We want to find which of 15 crystals that contain manganese has a net spin moment per atom of 0.4 μB, within 0.1 μB. We calculate the net spin moment per atom for one candidate at a time with RPBE in GPAW. Before these calculations, we relax the crystal structures with PBEsol. Earlier calculations give the density of states near the Fermi level of each candidate, as listed below.

```
candidate           DOS within 0.2 eV of the Fermi level (states/eV per atom)
MnCoO3 (R-3)                                                             0.62
MnCu2SnTe4 (I-42m)                                                       0.26
MnRu2Si (Heusler)                                                        0.57
BaMnAu2 (P4/mmm)                                                         0.65
Mn2Co3Pd (P3m1)                                                          1.20
BaYMn2O5 (P4/mmm)                                                        0.26
MnO2 (P4_2/mnm)                                                          0.16
Mn3Rh3Sn2 (P4mm)                                                         0.98
Mn3Ge (Pm-3n)                                                            1.38
Rb2MnAgF6 (Fm-3m)                                                        0.22
Cs2MnAgF6 (Fm-3m)                                                        0.25
Mn3In2Ru3C2 (P4mm)                                                       0.59
MnNiSeS (Pmc2_1)                                                         0.40
Ti2MnFeO6 (R3)                                                           0.39
MnSe (NiAs type)                                                         0.71
```

To choose the next candidate, I rely on earlier results for crystals that contain manganese: those with a higher density of states near the Fermi level mostly have a larger net spin moment per atom. We begin the search with Mn2Co3Pd. Its net spin moment per atom comes out as 0.9 μB. Because the result is too high, we move to a lower density of states near the Fermi level and choose MnSe (0.71 states/eV per atom). Its result is 2.0 μB. The result for MnSe moves away from the target, against the rule of thumb, so the density of states near the Fermi level is not all that counts. We continue the search. Because the result is too high, we move to a lower density of states near the Fermi level and choose MnO2 (0.16 states/eV per atom). Its result is 0.0 μB. Because the result is too low, we move to a higher density of states near the Fermi level and choose MnRu2Si (0.57 states/eV per atom). Its result is 0.8 μB. We fit a straight line to the last two results and obtain a density of states near the Fermi level of about 0.36 states/eV per atom for the target. The closest remaining candidate, Ti2MnFeO6 with 0.39 states/eV per atom, gives 0.9 μB. With Ti2MnFeO6, the result moves the wrong way, contrary to the rule of thumb. This shows that more than the density of states near the Fermi level matters, so we keep searching. To bring the result down, we look for a crystal with a lower density of states near the Fermi level. Rb2MnAgF6, at 0.22 states/eV per atom, gives 0.4 μB. That is close enough to 0.4 μB, and the search ends with this crystal.